The question was at which thickness of a film with (10-10) faces the density of states near the Fermi level of Ru (hcp) would reach 1.040 states/eV per atom, within 0.020 states/eV per atom, and we answered it with PBE calculations in VASP 6.6.1. The geometries came from an earlier relaxation with PBEsol. Only the settings 4.7, 9.3, 14 and 18.6 Å are admissible for the calculations.

To begin with we ran at 4.7 Å, and the result was 1.361 states/eV per atom. That first run, at the outermost setting, gave a value that was too high. Nothing lay past it, so we went the other way to 9.3 Å, and the result was 1.325 states/eV per atom.

The direction was right but the step was too short. The next run, further on at 18.6 Å, gave 1.052 states/eV per atom. This was close enough to 1.040 states/eV per atom, so no further runs were needed.